This section determines which biaxial strain in the (001) plane brings the volume per atom of NiPdSiGe (Pmc2_1) to 14.427 Å³ within 0.020 Å³, using PBE in VASP 6.6.1. Calculations are available only at -1, 0, +1 and +2 %.

At +1 %, the starting point, the value is 14.537 Å³.
So far the value is too high. It is known that stretching a crystal usually gives it more volume. The next run accordingly used 0 % and obtained 14.422 Å³.
The result is close enough to 14.427 Å³ to lie within the tolerance, so the search stops here.